We calculate the transverse speed of sound of 13 crystals that contain tungsten one by one with PET-OMat-S in UPET until one lands within 0.060 km/s of 2.803 km/s.

Earlier calculations give the volume per atom of each candidate, as listed below.

```
candidate,structure,volume per atom (Å³)
Fe2WB4,Immm,8.316
Zr3WN4,Pm-3m,11.615
Cu2WSnO6,R-3,11.441
MnWSi2,Amm2,13.105
Hf5WMo2N8,Pm,11.167
Ta2NbWMo2C3N3,Cm,10.569
Pt4W,I4/m,15.526
NbW8,I4/mmm,16.372
W3MoN4,P3m1,11.902
Ta4WN5,P-6m2,10.855
HfTa4W2C7,R3m,11.169
HfTi2W3N6,P3m1,10.337
Ti2NiW,P4/mmm,14.874
```

Earlier results show a trend within crystals that contain tungsten. A larger volume per atom mostly comes with a lower transverse speed of sound, which points to the next candidate.

The first calculation, for Cu2WSnO6, returns a transverse speed of sound of 3.218 km/s. To bring the value down, we pick a crystal with a larger volume per atom, MnWSi2 at 13.105 Å³. It gives 2.842 km/s. This crystal fits the target of 2.803 km/s, and the search stops here.